Which of 10 crystals that contain aluminium has a band gap of 1.234 eV, to within 0.090 eV? The band gap is calculated with LDA in SIESTA 5.4.2, one candidate at a time. From earlier calculations, the candidates have the following values of mean nearest-neighbour distance.

| candidate | structure | mean nearest-neighbour distance (Å) |
|---|---|---|
| Sc3AlB2N6 | Cm | 1.6993 |
| AlIn4As5 | R3m | 2.5666 |
| Al3InSbAs3 | Cm | 2.4919 |
| YScAl2O6 | R3 | 1.9501 |
| LiAl2Pt | Heusler | 2.5991 |
| AlB3P4 | Pmm2 | 1.9206 |
| Ti2Al3PtRu4 | R3m | 2.5516 |
| YScAlInN4 | Pmm2 | 2.1919 |
| AlBN2 | P-6m2 | 1.6452 |
| AlAs | rock salt | 2.6200 |

In earlier results for crystals that contain aluminium, the band gap was mostly smaller where the mean nearest-neighbour distance was larger. This rule, limited to crystals that contain aluminium, informs the selection.

The search starts with AlIn4As5, whose band gap comes out at 0.000 eV.

Below the target, so the search moves to a smaller mean nearest-neighbour distance. YScAlInN4, with 2.1919 Å, gives 1.256 eV.

Having found the crystal that meets the target, the search stops after two runs.